## Search for the strain along [111] under uniaxial stress that gives Al (fcc) a target uniaxial stress

The question is at which strain along [111] under uniaxial stress the uniaxial stress of Al (fcc) reaches -1.99 GPa, within 0.20 GPa. Calculations with PBE in Quantum ESPRESSO answer it. Runs are possible only at the following settings: -2, -1, +1 and +2 %.

A first run at -1 % gives -0.96 GPa.

The current value is too high. It is known that more stretching needs more tensile stress. The next setting is chosen on that basis. The run uses -2 %. It gives -2.09 GPa.

The target of -1.99 GPa is met within the tolerance. The search stops here.